Here is how I searched the 11 crystals of space group P31m for one with a maximum zone-centre phonon frequency without LO shift of 750.88 cm⁻¹, to within 20.00 cm⁻¹. Each maximum zone-centre phonon frequency without LO shift was calculated separately with r2SCAN in the unnamed plane-wave code.

Earlier calculations give the volume per atom for every candidate, and I have collected these in the following table.

```
candidate    volume per atom (Å³)
K3As5O9                     19.81
AlGa2In3N6                  13.27
AlGa3In2N6                  12.49
Al5InN6                     11.14
Al5GaN6                     10.57
Sc3AlIn2N6                  13.90
AlGa5N6                     11.21
AlGa2In3As6                 25.59
Al3Ga2InP6                  21.23
Si6GeC5                     11.76
Si3Ge6SnPb2                 25.77
```

Since earlier results for crystals of space group P31m show that a larger volume per atom mostly comes with a lower maximum zone-centre phonon frequency without LO shift, I let this guide the choice. I started with AlGa2In3As6, whose maximum zone-centre phonon frequency without LO shift came out at 336.69 cm⁻¹. This was too low, which called for a smaller volume per atom. I chose Si6GeC5 at 11.76 Å³, and the result was 811.76 cm⁻¹. The last two results, joined by a straight line, point to a volume per atom of about 13.53 Å³. Among the remaining crystals AlGa2In3N6 is closest, with 13.27 Å³, and it gave 708.75 cm⁻¹. On a straight line through the previous two points the target falls at a volume per atom of about 12.65 Å³. Taking the nearest candidate left, AlGa3In2N6 (12.49 Å³), gave 741.21 cm⁻¹. This time the result was 741.21 cm⁻¹ for AlGa3In2N6, close enough to 750.88 cm⁻¹, and four runs had been enough.